For GaCo (CsCl type), I want the share of Ga replaced by Al that puts the density of states near the Fermi level at 0.45 states/eV per atom, within 0.01 states/eV per atom. The runs use PBE in GPAW. I can give results for 0, 25, 50, 75 and 100 % only, since these are the settings at which runs are possible.

My first run is at 50 % and yields 0.53 states/eV per atom. As the value is too high and one run leaves the direction open, my second run is at 0 %, with 0.60 states/eV per atom. The last step went the wrong way, so I go to 75 % instead, which gives 0.49 states/eV per atom. The last step went the right way but not far enough, so I go on to 100 %. It gives 0.45 states/eV per atom. With this, the search is done. The result is within the tolerance, and it took four runs.